Finding a target minimum direct gap among crystals of space group R3m

Starting from 10 crystals of space group R3m, candidates were calculated one by one with LDA in Quantum ESPRESSO to find one with a minimum direct gap of 1.164 eV, within 0.100 eV.

The formation energy of each candidate was known from earlier calculations and is listed below.

| candidate | formation energy (eV/atom) |
|---|---|
| Al2SbAs | -0.272 |
| GaAlSb2 | -0.136 |
| ScAlN2 | -1.708 |
| Zn3CdSe3S | -0.662 |
| Si3SnO8 | -2.633 |
| Ga5AsP4 | -0.385 |
| Al5SbAs2P2 | -0.415 |
| Al3Ga2Sb5 | -0.138 |
| ZrSi4GeN8 | -1.103 |
| MgCdSe2 | -0.879 |

In earlier results for crystals of space group R3m, those with a higher formation energy mostly had a smaller minimum direct gap, and this trend guided the search.

The search began with Al5SbAs2P2, whose minimum direct gap came out as 0.688 eV.

The value fell short of the target, so the search moved to a lower formation energy, taking Zn3CdSe3S (-0.662 eV/atom). It gave 1.058 eV.

From the last two results, a straight line pointed to a formation energy of about -0.733 eV/atom. The remaining crystal closest to this was MgCdSe2, with -0.879 eV/atom. Its result was 1.201 eV.

This crystal met the target of 1.164 eV and was therefore the one sought.